The aim is to find, among 11 crystals that contain germanium, one with a minimum direct gap of 3.254 eV to within 0.100 eV. I compute the minimum direct gap for one candidate at a time using r2SCAN in VASP. For each candidate, earlier calculations provide the volume per atom, which I list below.

```
candidate             volume per atom (Å³)
ZrGeSn2O8 (Cmm2)                    11.624
Si4Ge5Sn (Cm)                       22.582
Si5Ge3 (P3m1)                       20.980
Mg2GeSnO6 (Cc)                      12.700
Al4GeO8 (C2/m)                       9.881
Ge4SnTe4Se (R3m)                    28.083
Ba2MgGe2O7 (P-42_1m)                16.301
GeCS4 (I-4)                         19.801
Zn2GeO4 (I-42d)                     12.103
Mg3CdSi2Ge2N8 (P1)                  11.510
Ti2GeO6 (C2)                        16.441
```

In earlier results for crystals that contain germanium, candidates with a larger volume per atom mostly showed a smaller minimum direct gap. I choose the next candidate accordingly.

1. A first calculation for Si4Ge5Sn yields 0.800 eV.
2. The value lies below the target, so I select Zn2GeO4, with a smaller volume per atom of 12.103 Å³. I find 2.524 eV.
3. Too low. A crystal with a smaller volume per atom comes next, namely Al4GeO8 at 9.881 Å³, which gives 4.825 eV.
4. The last two results, joined by a straight line, place the target at a volume per atom of roughly 11.398 Å³. I take Mg3CdSi2Ge2N8, whose volume per atom of 11.510 Å³ is closest, and obtain 3.305 eV.

This crystal is the one sought, as its value is close enough to 3.254 eV to meet the tolerance.